**Films with (11-20) faces screened by ionisation energy**

This search looked among 8 films with (11-20) faces for one with an ionisation energy of 6.222 eV, within 0.030 eV. Candidates were calculated one after another using SCAN in VASP 6.6.1. The crystal structures had been relaxed with PBE before these calculations.

The table below lists the band gap of the candidates, taken from earlier calculations.

```
candidate           crystal structure   film  band gap (eV)
In2PN(11-20)                     P3m1  9.7 Å           0.44
CsKBr2(11-20)                    R-3m  7.5 Å           4.23
Sc3AlN4(11-20)                   R-3m  6.3 Å           1.52
Al2SbAs(11-20)                    R3m  4.2 Å           1.91
Cd5Te4S(11-20)                    R3m  9.2 Å           1.62
Mg4TeSe3(11-20)                   R3m  8.7 Å           2.84
Al2Ga3As3P2(11-20)                R3m  8.0 Å           1.38
Al4GaP5(11-20)                    R3m  3.9 Å           2.50
```

Among films with (11-20) faces, a larger band gap mostly went with a higher ionisation energy in earlier results, and the search made use of this.

1. The first calculation, for Al2Ga3As3P2(11-20), gave an ionisation energy of 5.463 eV.
2. This was too low, so a crystal with a larger band gap came next: Al4GaP5(11-20), with a band gap of 2.50 eV. It gave 6.225 eV.

The value was within the tolerance, so this crystal was taken as the result of the search.